## Screening crystals of space group P-6m2 that contain selenium for a target maximum zone-centre phonon frequency without LO shift

Among 8 crystals of space group P-6m2 that contain selenium, one with a maximum zone-centre phonon frequency without LO shift of 344.0 cm⁻¹, within 4.0 cm⁻¹, is sought. Calculations with r2SCAN+D3(BJ) in the unnamed code are run one candidate at a time.

Earlier calculations report the mean nearest-neighbour distance for all candidates. The values are collected in the following table.

| candidate | mean nearest-neighbour distance (Å) |
|---|---|
| WTeSe | 2.63 |
| InSe | 2.64 |
| Ga2TeSe | 2.50 |
| MoTeSe | 2.62 |
| TaMoSe2S2 | 2.49 |
| WMoTe2Se2 | 2.63 |
| WMo3Se8 | 2.53 |
| WMoSe2S2 | 2.47 |

Among crystals of space group P-6m2 that contain selenium, a larger mean nearest-neighbour distance mostly goes with a lower maximum zone-centre phonon frequency without LO shift. This follows from earlier results and guides the search.

We start with TaMoSe2S2, which gives 400.4 cm⁻¹. The value exceeds the target. WMo3Se8, whose mean nearest-neighbour distance is larger at 2.53 Å, is calculated next. It gives 356.5 cm⁻¹. The result is above the target. The next choice is MoTeSe, with a larger mean nearest-neighbour distance of 2.62 Å. It gives 342.1 cm⁻¹. This is the crystal we were looking for. No more candidates are needed.